**Setting the band gap of ZrO2 (P4_2/nmc) through the strain along [001] under uniaxial stress**

The task was to find, by calculation with HSE06@PBE in GPAW, the strain along [001] under uniaxial stress at which ZrO2 (P4_2/nmc) has a band gap of 6.17 eV within 0.01 eV. The crystal structures were relaxed beforehand with a different method, PBEsol. Keep in mind that we can run it at -1, 0, +1 and +2 %, and at no other setting.

At 0 %, the first calculation gave 6.11 eV. That is too low, and from one run alone it isn't clear which way to go, so the second run was at +1 %. It gave 6.14 eV.

Going by a straight line through the last two points, the target should be reached near +2.0 %. The nearest available setting, +2 %, gave 6.17 eV. That meets the target within the tolerance, so there was no need to go further. In all, the search used three runs.